**Volume per atom of ZrSe2 (fluorite) as a function of pressure**

At which pressure does ZrSe2 (fluorite) have a volume per atom of 22.32 Å³, within 0.10 Å³? To be answered by PBEsol calculations in the unnamed plane-wave code. Runs are available only at -1, 0, 0.3, 0.7, 1.5, 3, 5, 7.5 and 10 GPa.

First run at 0 GPa gives 22.97 Å³. Value so far is too high. Since pressure lowers the volume per atom, the next setting is 0.7 GPa, which gives 22.80 Å³.

A line through the last two results gives about 2.68 GPa. Nearest setting is 3 GPa, result 22.27 Å³. This is within the tolerance around the target of 22.32 Å³, so the search ends here after three runs.

The runs so far are listed below in chronological order.

| pressure (GPa) | volume per atom (Å³) |
|---|---|
| 0 | 22.97 |
| 0.7 | 22.80 |
| 3 | 22.27 |